Finding the biaxial strain in the (100) plane for a target volume per atom in SiO2 (rutile)

We look for the biaxial strain in the (100) plane at which SiO2 (rutile) has a volume per atom of 7.771 Å³. A deviation of up to 0.009 Å³ is accepted. The calculations use r2SCAN in the unnamed plane-wave code. The available settings are limited to -1, -0.5, 0, +0.5 and +1 %.

The first run is at 0 %. It gives 7.791 Å³. The last value was too high. It is known that stretching a crystal usually gives it more volume. We therefore try −1 %. With this setting the result is 7.705 Å³.

The target lies between the results at −1 % and 0 %. The next run is therefore at −0.5 %, which lies between them. It gives 7.748 Å³. Between −0.5 % and 0 % the result passes the target of 7.771 Å³. Neither of these neighbouring settings lands within the tolerance. There is no further setting between them. The closest is 0 %, giving 7.791 Å³. Linear interpolation places the target at about −0.23 %.